Among 11 crystals that contain calcium, I searched for one whose band gap is 1.34 eV to within 0.10 eV. Each candidate was calculated separately with revPBE in GPAW.

The table below gives the mean nearest-neighbour distance of each candidate, taken from earlier calculations.

```
candidate         structure  mean nearest-neighbour distance (Å)
SrCaCd2             Heusler                                 3.48
CaGa2P2            P6_3/mmc                                 2.57
CaZrO3     cubic perovskite                                 2.25
CaBe2CS                P3m1                                 2.05
CaCd              CsCl type                                 3.38
CaHfAl2O6            P4/mmm                                 2.00
SrCaSn2O6             Fm-3m                                 2.22
CaF2               fluorite                                 2.42
CaCd2As2              P-3m1                                 2.83
CaPt5                P6/mmm                                 2.78
CaSnO3     cubic perovskite                                 2.21
```

For crystals that contain calcium, earlier results show that a larger mean nearest-neighbour distance mostly goes with a smaller band gap, and I choose the next candidate on that basis. Starting candidate: SrCaSn2O6, result 1.11 eV. The result is below the target. Next came CaSnO3, with a smaller mean nearest-neighbour distance of 2.21 Å, which gave 1.31 eV. This is the crystal the search was meant to find, and no further candidates need checking.